# Selection of a crystal by volume per atom from crystals of space group Pm-3m

The target was a volume per atom of 9.22 Å³, within 0.60 Å³, among 12 crystals of space group Pm-3m. Calculations used LDA in GPAW, one candidate at a time. The candidates and their known mean atomic masses are listed below.

```
candidate  mean atomic mass (u)
CaB6                         15
LaLu3B                      135
HfV3C4                       47
Y4O                          74
Hf3NbC4                      85
MgPb3Se4                    120
YRh3B                        82
ScRh3B                       73
LaRh3B                       92
TiIn3N4                      56
Mg3PbS4                      51
NbSe                         86
```

The choice of candidates followed a trend seen in earlier results for crystals of space group Pm-3m: where the mean atomic mass was higher, the volume per atom was mostly larger as well. The search began with Mg3PbS4, which gave 19.40 Å³. The result lay above the target. The next candidate, CaB6, had a lower mean atomic mass (15 u) and gave 9.77 Å³. It matched 9.22 Å³ within the tolerance, which identified it as the crystal looked for. The search took two runs.